Target: a formation energy of -1.552 eV/atom ± 0.080 eV/atom, among 13 crystals that contain molybdenum. Each formation energy is calculated individually with PBEsol in VASP.

The mean atomic mass of each candidate is already known:

```
candidate    structure  mean atomic mass (u)
Ni4WMo3Se16         C2                 82.08
ScHfW2Mo2         Imm2                130.50
CuPtMo2           Pmm2                112.63
NbMo3             P2/m                 95.19
NbWMo             I4mm                124.23
WMoO4               Pc                 57.30
ReMoTe2S2         Imm2                100.25
Al10CoMo           R-3                 35.39
Ti3Al4Mo3         Amm2                 53.94
Cu2Ir2W3Mo          Pm                144.88
Cr2MoO9         P4/mmm                 28.66
HfTi2MoO8         Cmm2                 41.51
ZrMoSi4             P2                 49.92
```

In earlier results for crystals that contain molybdenum, the formation energy is mostly higher where the mean atomic mass is higher. The search relies on this within these crystals.

The first candidate is Al10CoMo, with a formation energy of -0.134 eV/atom. Above the target, so the search turns to a lower mean atomic mass. Cr2MoO9, at 28.66 u, yields -1.503 eV/atom. This is the crystal the search was looking for.